### A chosen minimum direct gap sought among crystals of three elements

Among 15 crystals of three elements, one with a minimum direct gap of 3.34 eV within 0.10 eV is sought. PBE calculations in Quantum ESPRESSO, one candidate at a time. Crystal structures relaxed with PBEsol before these calculations. Already known mean atomic mass per candidate:

\begin{tabular}{lr}
\hline
candidate & mean atomic mass (u) \\
\hline
BaTiO3 (cubic perovskite) & 47 \\
Pb2TeS (R-3m) & 144 \\
Al2InN3 (I4/mmm) & 35 \\
Pb5Te2S3 (R-3m) & 139 \\
Si3Ge3N8 (Pm) & 30 \\
Pb7Bi4Se13 (C2/m) & 138 \\
KAsO2 (Pbcm) & 37 \\
LiBiO3 (R-3c) & 53 \\
Sc4InN5 (C2/m) & 36 \\
MgHfO3 (R3c) & 50 \\
InAlN2 (R3m) & 42 \\
Cu2BrCl (Pmc2\_1) & 61 \\
B2PN (R3m) & 17 \\
Cd2PbS3 (Cc) & 88 \\
WSnO5 (Pmc2\_1) & 55 \\
\hline
\end{tabular}

Earlier results for crystals of three elements show that a higher mean atomic mass mostly goes with a smaller minimum direct gap. This guides the choice of candidates. For BaTiO3, the first candidate, minimum direct gap is 1.98 eV. Below the target, so a lower mean atomic mass is tried next. Si3Ge3N8, at 30 u, gives 3.41 eV. This crystal is the one looked for, and the search ends here.